The aim was to find the strain along [110] under uniaxial stress at which the mean nearest-neighbour distance of BeSe (zinc blende) came to 2.1884 Å, within 0.0008 Å. The runs used LDA in GPAW. Only a fixed set of settings was available for the simulations: -2, -1, 0, +1 and +2 %.

The initial run was made at 0 % and gave 2.2038 Å. The value so far was too high. Since stretching a crystal usually moves its atoms apart, the next run used -1 %, which gave 2.1959 Å. Fitting a straight line to the last two runs gave an estimate of about -1.9 %. The closest available setting was -2 %, and it yielded 2.1882 Å. That settled it. The result lay within the tolerance, and three runs had been enough.